### Adjusting pressure to reach a chosen mean nearest-neighbour distance in Zr2HfNb2N5 (R3m)

Aim of this series: the pressure giving Zr2HfNb2N5 (R3m) a mean nearest-neighbour distance of 2.2177 Å within 0.0020 Å, found from runs with r2SCAN in the unnamed plane-wave code. The runs were limited to 0, 4, 8, 12 and 16 GPa. No other settings were possible.

The series began at 0 GPa, with a result of 2.2374 Å. The value so far was too high. Since pressure usually brings the atoms closer together, the next run used 8 GPa, on the side this pointed to, and gave 2.2186 Å. The result lay within the tolerance, so the search stopped there.